To find which of 14 crystals of space group P3m1 had a transverse speed of sound of 1.546 km/s (tolerance 0.080 km/s), I calculated the transverse speed of sound candidate by candidate using SevenNet with SevenNet-l3i5. Values of volume per atom for all candidates were available from earlier calculations, as follows:

| candidate | volume per atom (Å³) |
|---|---|
| GaInAs2 | 26.781 |
| ZnHgSe2 | 27.147 |
| Mg2SeS | 24.981 |
| Nb2GeC | 17.131 |
| Y2Sc3InN6 | 12.870 |
| NbMo3CN3 | 10.562 |
| Mg4SiSnO8 | 11.664 |
| MgZnCd2O4 | 14.640 |
| GaIn2Sb3 | 34.469 |
| CoNiSbAs | 15.890 |
| ZrHfSiN3 | 10.607 |
| AlGa4InSb6 | 31.074 |
| CrW3MoN5 | 10.100 |
| MnCd4S5 | 25.414 |

Among crystals of space group P3m1, earlier results showed volume per atom and transverse speed of sound mostly moving in opposite directions: a larger volume per atom usually meant a lower transverse speed of sound. This guided the choice.

My first pick was Mg4SiSnO8, with a result of 2.870 km/s.

The result was above the target, so the next candidate needed a larger volume per atom. I chose Mg2SeS (24.981 Å³), which gave 2.583 km/s.

Too high, so I moved to a larger volume per atom and tried GaIn2Sb3, whose volume per atom is 34.469 Å³. The result was 1.604 km/s.

The result was within the tolerance, so the search among the crystals ended here after three runs.